For ScIn3Bi2Sb2Te12 (single layer), we look for the biaxial strain in its plane at which the film height equals 7.317 Å to within 0.010 Å. Each run uses MACE-MPA-0 in MACE. The available runs cover -1.5, 0, +1.5 and +3 % and no other settings.

Starting from −1.5 %, the calculation returns 7.469 Å.
Run one was made at the edge of the available settings. Its value was too high, which leaves settings on one side only. Setting +1.5 % comes next and gives 7.199 Å.
A linear estimate from the last two runs puts the target near +0.2 %. We run at 0 %, the closest available setting, and obtain 7.318 Å.
The result is close enough to 7.317 Å, and no further runs are needed.